At which strain along [100] under uniaxial stress does the volume per atom of Al2Ga2As3P (Cm) reach 22.58 Å³, within 0.02 Å³? This is answered with MACE-MPA-0 calculations in MACE. Possible runs are restricted to the settings -2, -1, 0, +1 and +2 %.

We start at 0 % and obtain 22.83 Å³. Current value: too high. Because stretching a crystal usually gives it more volume, the search moves toward -1 %. Result: 22.71 Å³. Drawing a straight line through the last two points puts the target near -2.1 %. We run at -2 %, the closest setting, and get 22.59 Å³. Since this lies within the tolerance, the setting is accepted and the search ends.